This part of the report searches 9 films that contain carbon for one with a work function of 3.922 eV, within 0.050 eV, and the work function of each candidate is calculated in turn with PBEsol in VASP 6.6.1. The table below gives the mean nearest-neighbour distance for each candidate, taken from earlier calculations.

| candidate | crystal structure | film | mean nearest-neighbour distance (Å) |
|---|---|---|---|
| Ti2NbCN2(001) | Immm | 18.3 Å | 2.104 |
| Hf2SiC(100) | Imm2 | 9.3 Å | 2.178 |
| Ti8CN3(100) | Cmmm | 7.0 Å | 2.025 |
| TaSi2C3(11-20) | P3m1 | 4.7 Å | 1.862 |
| Si3C(11-20) | P3m1 | 10.1 Å | 1.997 |
| Ta2AlC(11-20) | R-3m | 6.2 Å | 2.283 |
| Ti3WC4(11-20) | R-3m | 7.6 Å | 2.063 |
| TiTaC2(11-20) | R-3m | 7.7 Å | 2.112 |
| SiC7(11-20) | P3m1 | 4.0 Å | 1.486 |

For films that contain carbon, earlier results indicate that a larger mean nearest-neighbour distance usually goes together with a smaller work function. This helped in deciding which candidate to try.

1. The search begins with Si3C(11-20), for which the calculation gives 4.663 eV.
2. Since the result is too high, I chose a crystal with a larger mean nearest-neighbour distance next, namely Ta2AlC(11-20) (2.283 Å), and it gives 3.827 eV.
3. A linear estimate from the last two results places the target near a mean nearest-neighbour distance of 2.250 Å. Among the candidates left, Hf2SiC(100) is closest at 2.178 Å, and its result is 3.893 eV.

This meets the target of 3.922 eV within the tolerance, so the search ends with this crystal after three runs.